**Transverse speed of sound among crystals of space group P4/mmm**

Goal: a transverse speed of sound of 3.05 km/s, within 0.10 km/s. Candidates: 13 crystals of space group P4/mmm. Method: PBE in VASP 6.6.1, one candidate per run. Earlier calculations give the volume per atom of each candidate. The table lists them.

| candidate | volume per atom (Å³) |
|---|---|
| RbNaTa2O6 | 13.03 |
| AgAu | 17.83 |
| KCuO | 19.83 |
| CaSnSO2 | 17.05 |
| NbCu | 15.07 |
| Cd3SnTe4 | 29.69 |
| TaNb | 18.52 |
| Al2CoCu | 12.50 |
| Al3RhIr2 | 13.65 |
| ZnSnPF | 19.54 |
| LaGa2BiO6 | 11.95 |
| Sc3AlN4 | 10.90 |
| HfTiCN | 11.06 |

Earlier results for crystals of space group P4/mmm help here. In these, the transverse speed of sound is mostly lower when the volume per atom is larger. The first candidate is AgAu. Its transverse speed of sound comes out as 1.38 km/s. The value is too low. A smaller volume per atom should help, so we try HfTiCN (11.06 Å³). It gives 4.47 km/s. A linear estimate from the last two results gives a volume per atom of about 14.17 Å³. The closest remaining candidate is Al3RhIr2 (13.65 Å³). Its result is 3.06 km/s. This is the crystal we were looking for.